I wanted to find the share of H replaced by I at which LiH (rock salt) has a volume per atom of 20.2 Å³, give or take 0.9 Å³, and used PBEsol in Quantum ESPRESSO to get there. For this I'm restricted to runs at 0, 25, 50, 75 and 100 %.

At 25 % the first calculation gives 15.5 Å³. That is too low, and one run doesn't tell me which way to go, so I made a second run at 0 %. It gives 7.9 Å³. From a linear estimate on the last two runs, the target should be at about 40 %. I went with 50 %, the nearest option, and it gives 20.0 Å³. Since this is within the tolerance, I ended the search here.